Crystals of space group P3_121 with a given band gap

For 17 crystals of space group P3_121, the question is which one has a band gap of 1.36 eV within 0.20 eV. Runs use r2SCAN with VASP 6.6.1, one crystal at a time. Earlier calculations give the mean nearest-neighbour distance of each candidate, listed below.

| candidate | mean nearest-neighbour distance (Å) |
|---|---|
| ZrO2 | 1.96 |
| BeF2 | 1.55 |
| SnO2 | 1.95 |
| HfO2 | 1.94 |
| HgSe | 2.52 |
| BeBr2 | 2.20 |
| B2S3 | 1.80 |
| InPO4 | 1.62 |
| B2Se3 | 1.94 |
| AlNO4 | 1.44 |
| GeS2 | 2.23 |
| InAsO4 | 1.76 |
| S | 2.06 |
| BSbO4 | 1.54 |
| CdTe | 2.87 |
| AlPO4 | 1.56 |
| InNO4 | 1.51 |

Earlier results for crystals of space group P3_121 show that those with a larger mean nearest-neighbour distance mostly have a smaller band gap. This trend guides the choice of candidates, and it applies only to crystals of space group P3_121.

The first candidate is InAsO4, with a band gap of 3.08 eV. This is too high, so a crystal with a larger mean nearest-neighbour distance is next: S, with 2.06 Å. It gives 2.48 eV. A linear estimate through the last two points gives a mean nearest-neighbour distance of about 2.62 Å, so HgSe, at 2.52 Å, is next. It yields 1.26 eV. This crystal is the one sought, and the search ends after three runs.